Which pressure gives CuPd (CsCl type) a lattice parameter a of 2.916 Å, within 0.004 Å? Each run is an MEAM calculation in LAMMPS 22 Jul 2025. Calculations can be done at 0, 4, 8, 12 and 16 GPa only.

First run at 12 GPa: 2.881 Å. Current value: too low. It is known that pressure usually shortens the lattice parameters. This points to 4 GPa as the next setting, and it gives 2.918 Å. This meets the target within the tolerance, and no further runs are needed. Interpolated, the setting for exactly 2.916 Å is about 4.43 GPa.